Finding a crystal with a target density among crystals of space group P3m1

Here the search runs over crystals, not settings: 14 crystals of space group P3m1, each calculated in turn with r2SCAN+SOC in the unnamed code, until one has a density of 5.87 g/cm³ within 0.20 g/cm³. The mean atomic mass of every candidate is already known:

```
candidate   mean atomic mass (u)
Ti3TaAl2N2                    51
Ti3NbAl2N2                    40
Ti2AlPt                       79
Ti3VAl2N2                     35
AlWN2                         60
B2PN                          17
ZrHf2VN4                      69
TiMoC                         52
MoSi2C3                       31
PtTeSe                       134
HfMo2SiC4                     56
InBSb2                        92
Zn2TeSe                       84
V3Al2WC2                      52
```

In earlier results for crystals of space group P3m1, the density mostly rises with the mean atomic mass, so a higher mean atomic mass points to a higher density. This guides our choice. We start with PtTeSe. Its density comes out as 9.30 g/cm³. The result is above the target, so we move to a lower mean atomic mass. The crystal Zn2TeSe, at 84 u, gives 5.46 g/cm³. From the last two results, a linear estimate gives a mean atomic mass of about 89 u. We take InBSb2, the nearest remaining crystal at 92 u, and get 5.89 g/cm³. That matches 5.87 g/cm³ closely enough, and we have found our crystal.